Crystals that contain iridium screened for a target density of states near the Fermi level

Which of 9 crystals that contain iridium has a density of states near the Fermi level of 0.242 states/eV per atom, within 0.030 states/eV per atom? The density of states near the Fermi level is calculated with LDA in SIESTA, one candidate at a time. The calculations used structures previously relaxed with PBEsol.

The candidates are listed with their known mean atomic masses:

| candidate | structure | mean atomic mass (u) |
|---|---|---|
| NiIrSi4 | R-3m | 60.54 |
| RhIr3 | P-6m2 | 169.89 |
| Pt5Ir4 | I4/mmm | 193.81 |
| CoIr2 | CdI2 type | 147.79 |
| Ag2RhIr | P3m1 | 127.72 |
| Co2NiIrGe4 | Pm | 82.41 |
| Mn3Ir | P6_3/mmc | 89.26 |
| IrRu | WC type | 146.64 |
| AlIrMo2 | P4/mmm | 102.78 |

Previous results show that, for crystals that contain iridium, the mean atomic masses and densities of states near the Fermi level mostly rise together: a higher mean atomic mass goes with a higher density of states near the Fermi level. The choice was made accordingly. For Mn3Ir, taken first, the density of states near the Fermi level is found to be 1.060 states/eV per atom. To bring the value down, NiIrSi4 is calculated (mean atomic mass 60.54 u, lower): 0.225 states/eV per atom. NiIrSi4 meets the target with 0.225 states/eV per atom, after two runs.